We search 12 films with (010) faces for a density of states near the Fermi level of 0.55 states/eV per atom, within 0.03 states/eV per atom. Candidates are calculated one by one with PBE in VASP 6.6.1. The mean nearest-neighbour distance of every candidate is known from earlier calculations. The table lists them.

\begin{tabular}{lrrr}
\hline
candidate & crystal structure & film & mean nearest-neighbour distance (Å) \\
\hline
Ni2Ge(010) & Pnma & 5.8 Å & 2.39 \\
Ni3PdSiGe(010) & P2\_1/m & 3.8 Å & 2.33 \\
BaSr2LaMg4(010) & – & 8 Å, La at the surface & 3.35 \\
CoNiSiGe(010) & Pmc2\_1 & 11.8 Å & 2.29 \\
TiAl6W(010) & C2/m & 7.6 Å & 2.67 \\
ZrHfCo4Si4(010) & C2/m & 3.7 Å & 2.32 \\
Co2Si(010) & Pnma & 7.4 Å & 2.31 \\
MnReW2(010) & – & 9 Å, Mn at the surface & 2.64 \\
Co3NiCu(010) & Imm2 & 5.3 Å & 2.43 \\
ZrNi(010) & Cmcm & 5.0 Å & 2.61 \\
Ni2PI(010) & Cm & 7.4 Å & 2.22 \\
BaSrMg2(010) & Cm & 6.1 Å & 3.31 \\
\hline
\end{tabular}

Earlier results on films with (010) faces show mean nearest-neighbour distance and density of states near the Fermi level rising together in most cases. So a larger mean nearest-neighbour distance points to a higher density of states near the Fermi level.

We start with Ni2Ge(010), which gives 0.75 states/eV per atom.

This lies above the target. We move to a smaller mean nearest-neighbour distance and pick Ni2PI(010) (2.22 Å). It gives 0.56 states/eV per atom.

So this crystal is the one. The search took two runs.